Tuning the volume per atom of CoNi3Si3Ge (Pm) by biaxial strain in the (001) plane

At what biaxial strain in the (001) plane does CoNi3Si3Ge (Pm) have a volume per atom of 12.21 Å³, to within 0.03 Å³? I find out with calculations in MACE, using MACE-MPA-0. For this question I am restricted to runs at -2.4, -1.2, 0, +1.2 and +2.4 %.

I start at 0 % and obtain 12.33 Å³. So far the result is too high. It is known that stretching a crystal usually gives it more volume. This points me to -1.2 %, and that run gives 12.20 Å³. This result lies close enough to 12.21 Å³, and the search ends after two runs.